The question is which of 12 crystals of space group F222 has a transverse speed of sound of 3.8 km/s, within 0.1 km/s. I calculate the transverse speed of sound with PET-OMat-S in UPET 0.3.1, one candidate at a time.

Earlier calculations give the volume per atom for each candidate, as follows.

\begin{tabular}{lr}
\hline
candidate & volume per atom (Å³) \\
\hline
ZnCdBi4 & 33.91 \\
Mg2ZnCd2Ni & 18.37 \\
TiWSi2Ge2 & 14.72 \\
TiTaSi4 & 14.45 \\
VMoSi2Ge2 & 14.22 \\
ZnCdSb4 & 30.72 \\
TiTaSi2Ge2 & 15.40 \\
TiNbSi4 & 14.50 \\
HfTiSi2Ge2 & 16.21 \\
ZnCdP4 & 21.03 \\
ScVSi4 & 14.55 \\
NbMoSi2Ge2 & 15.10 \\
\hline
\end{tabular}

Earlier results for crystals of space group F222 show that those with a larger volume per atom mostly have a lower transverse speed of sound. This relation guides the choice among the candidates. For TiNbSi4, the first candidate, I get 4.9 km/s. Above the target, so next comes ZnCdP4, whose volume per atom is larger at 21.03 Å³. It gives 2.7 km/s. A straight line through the last two points gives a target volume per atom of roughly 17.77 Å³. Among those left, Mg2ZnCd2Ni is closest at 18.37 Å³, and its result is 1.9 km/s. The result for Mg2ZnCd2Ni moved away from the target, against the rule of thumb, so volume per atom is not the only factor. I continue the search. Since the result is below the target, I picked a crystal with a smaller volume per atom: ScVSi4, at 14.55 Å³. It gives 4.7 km/s. From the last two runs, a straight line reaches the target at a volume per atom of about 15.78 Å³. I took TiTaSi2Ge2 (15.40 Å³), the nearest one left, and got 3.6 km/s. Below the target, so next comes TiWSi2Ge2, whose volume per atom is smaller at 14.72 Å³. It gives 3.7 km/s. This is the crystal I was looking for, so the search ends here.